# Searching crystals of three elements for a chosen formation energy

Among 13 crystals of three elements, one was sought with a formation energy of -3.293 eV/atom, within 0.100 eV/atom. The PBE calculations, run in VASP, took one candidate at a time.

Each candidate's mean atomic mass was already available and is listed below.

```
candidate  structure  mean atomic mass (u)
Sc11Co3Ir      Fm-3m                  57.6
Ca2ZnNi2        C2/c                  52.6
Mg3HgS4           Cm                  50.2
YScO3       P6_3/mmc                  36.4
InAgO           Cmme                  79.6
ZrTiO4          P2/c                  33.8
NbGeO4          Cmmm                  38.3
Y4Cr3B6         R-3m                  44.3
Fe3Rh2Ge       Fd-3m                  74.3
ZnCd3S4         P3m1                  66.4
Zr4C3N          R-3m                  51.9
Co2SeS        P2_1/m                  57.2
Ti2NiB2         Cmcm                  35.2
```

Earlier results for crystals of three elements showed that those with a higher mean atomic mass mostly had a higher formation energy, and this guided the choice. The calculation for NbGeO4, the first candidate, gave -2.100 eV/atom. Too high, and the search moved to a lower mean atomic mass, choosing ZrTiO4 (33.8 u), which gave -3.239 eV/atom. This was the crystal in question, since its value lay within the tolerance of the target.